## Searching crystals of two elements for a given density

Let's find a crystal among 10 crystals of two elements whose density is 9.4 g/cm³, within 0.3 g/cm³. We run VASP with PBE+D2 on one candidate at a time.

For every candidate we already know the mean atomic mass, listed below.

| candidate | structure | mean atomic mass (u) |
|---|---|---|
| TmS | rock salt | 100.5 |
| AlCl | rock salt | 31.2 |
| LuSe | rock salt | 127.0 |
| CoO | WC type | 37.5 |
| MgS | rock salt | 28.2 |
| CoO | zinc blende | 37.5 |
| HoSe | rock salt | 122.0 |
| CaIn | CsCl type | 77.4 |
| GaAs | Amm2 | 72.3 |
| MoS2 | R-3m | 53.4 |

Earlier results for crystals of two elements show that those with a higher mean atomic mass mostly have a higher density, and we use this to guide the choice.

We begin with MoS2. The calculation gives 4.9 g/cm³. As the result falls short of the target, TmS, with a higher mean atomic mass of 100.5 u, is calculated next and gives 8.9 g/cm³. With the value below the target, HoSe is tried next for its higher mean atomic mass of 122.0 u. The result is 9.6 g/cm³. This result is close enough to 9.4 g/cm³, which makes it the crystal we were after.